We search for the biaxial strain in its plane at which the electron affinity of GeSe (single layer) equals 3.482 eV within 0.010 eV, using PBEsol in VASP. Runs can only be done at 0, +0.75, +1.5 and +3 %. Nothing in between is available.

The first run, at +1.5 %, gives 3.537 eV. Too high so far, and one run alone gives no direction. At +3 %, the second run yields 3.645 eV. From a linear estimate through the last two points, the target lies near +0.74 %. The closest available setting, +0.75 %, yields 3.480 eV. This lies within the tolerance, and the search ends.